Goal: find which of 12 crystals of the NiAs type has an elastic constant C44 of 231.3 GPa, within 3.0 GPa. We calculate the elastic constant C44 one candidate at a time with PBEsol in the unnamed plane-wave code.

Earlier calculations give the mean nearest-neighbour distance for all candidates, collected in this table.

| candidate | mean nearest-neighbour distance (Å) |
|---|---|
| TaN | 2.20 |
| AuSn | 2.82 |
| MgTe | 2.95 |
| PdSb | 2.74 |
| TiAl | 2.83 |
| NbC | 2.22 |
| AuSi | 2.62 |
| AlRh | 2.56 |
| PtSb | 2.75 |
| NiSb | 2.56 |
| AuBi | 2.87 |
| ZnCu | 2.57 |

Among crystals of the NiAs type, a larger mean nearest-neighbour distance mostly goes with a lower elastic constant C44 in earlier results. We use that to guide the choice.

We started with ZnCu. Its elastic constant C44 comes out at 52.9 GPa.

Too low, so we chose TaN, with a smaller mean nearest-neighbour distance of 2.20 Å. It gives 230.5 GPa.

That settles it: this is the crystal we were looking for.